A crystal with the target band gap among crystals that contain tin

This entry records a search among 15 crystals that contain tin for a band gap of 1.80 eV, within 0.10 eV. I run vdW-DF-C09 in SIESTA 5.4.2 for one candidate at a time. I used structures relaxed with PBE as input for these calculations.

The candidates and their mean atomic masses, which are already known:

\begin{tabular}{lrr}
\hline
candidate & structure & mean atomic mass (u) \\
\hline
SiGe2Sn & C2/m & 73.0 \\
Si2SnC3 & P3m1 & 35.2 \\
NbSn2BiO6 & P4/mmm & 63.5 \\
Pt4Si3Sn3 & P-6m2 & 122.1 \\
SiGeSn2O8 & Pmmm & 38.8 \\
Ba4Zr2SnPbO12 & I4/mmm & 62.5 \\
NiCuAgSn & Pmm2 & 87.2 \\
BaSc2SnO6 & R32 & 44.2 \\
Ba3Ti2SnO9 & Pmm2 & 51.4 \\
LuAuSn & half-Heusler & 163.5 \\
Mg2SiSnO6 & R3 & 29.1 \\
SnPb2Se3 & P-3m1 & 128.3 \\
GeSnTeSe & R3m & 99.5 \\
Rb2SnF6 & P-3m1 & 44.8 \\
Ti2SnPbO6 & R32 & 51.8 \\
\hline
\end{tabular}

In earlier results for crystals that contain tin, the mean atomic mass and the band gap mostly move in opposite directions, with a higher mean atomic mass usually meaning a smaller band gap. This guides my choice.

The first run, on SiGe2Sn, gives 0.00 eV. To bring the value up I go to a lower mean atomic mass: Mg2SiSnO6 at 29.1 u gives 3.27 eV. Drawing a straight line through the two most recent results, the target corresponds to a mean atomic mass of roughly 48.8 u. Of the candidates left, Ba3Ti2SnO9 (51.4 u) is nearest, and its result is 1.74 eV. I stopped here, since this crystal fits the target of 1.80 eV.